The question here is which biaxial strain in its plane brings the film height of ReWO6 (single layer) to 6.29 Å, within 0.01 Å. We answer it with PBEsol calculations in VASP 6.6.1. The choice is limited to the settings that can actually be calculated, namely -1, -0.5, 0, +0.5 and +1 %.

At 0 %, the first calculation comes out at 6.27 Å. Since the result falls short and one run says nothing about the direction, we try -1 %, which gives 6.33 Å. A linear estimate from the last two runs points to about -0.33 %. The nearest setting we can use is -0.5 %, and it gives 6.30 Å. With this result inside the tolerance, the search is complete after three runs.